**Which of the crystals that contain ruthenium has the wanted volume per atom**

Goal: among 11 crystals that contain ruthenium, one with a volume per atom of 16.92 Å³, within 0.30 Å³. The volume per atom is calculated per candidate with PET-OMAD-S in UPET. Each candidate's mean atomic mass is already available. The table lists it.

```
candidate            mean atomic mass (u)
Ta3NbRu4Sb4 (P-43m)                   127
RuMo (R-3m)                            99
Ti2FeRuO6 (R3)                         35
CaRu2P2 (I4/mmm)                       61
HfAlRu3N3 (P-6m2)                      69
Ni2Ir3RuSi3 (P3m1)                     98
LiZn2Ru (Heusler)                      60
Lu2Ru2SiGe (Pmn2_1)                   109
LaRuGe3 (I4mm)                         92
TiAlIrRu (F-43m)                       92
Ti2Ru3Mo (P4/mmm)                      82
```

The search is guided by earlier results for crystals that contain ruthenium: where the mean atomic mass is higher, the volume per atom is mostly larger too.

1. The search begins with RuMo, which gives 14.37 Å³.
2. The value is too low. Ta3NbRu4Sb4, with a higher mean atomic mass of 127 u, comes next and gives 19.14 Å³.
3. The last two results, joined by a straight line, point to a mean atomic mass near 114 u. Running Lu2Ru2SiGe, whose mean atomic mass of 109 u is the nearest among those left, gives 17.10 Å³.

This is the crystal the search was looking for.